Our goal is a maximum zone-centre phonon frequency without LO shift of 367.86 cm⁻¹, within 10.00 cm⁻¹, among 9 crystals of the WC type. We run PBE in CP2K on one candidate at a time.

Here are the volumes per atom of the candidates, all from earlier calculations.

| candidate | volume per atom (Å³) |
|---|---|
| CrC | 8.3 |
| LiPd | 14.2 |
| NbN | 10.9 |
| RuSi | 13.6 |
| CrN | 8.1 |
| YSc | 28.7 |
| TaAs | 17.6 |
| MoP | 14.5 |
| AlW | 15.6 |

The choice is guided by what earlier results show for crystals of the WC type: where the volume per atom is larger, the maximum zone-centre phonon frequency without LO shift is mostly lower.

Our first candidate, YSc, gives a maximum zone-centre phonon frequency without LO shift of 186.79 cm⁻¹. Since the result is too low, the next candidate should have a smaller volume per atom. We take AlW (15.6 Å³) and get 366.62 cm⁻¹. With this result, the crystal we were after has been found.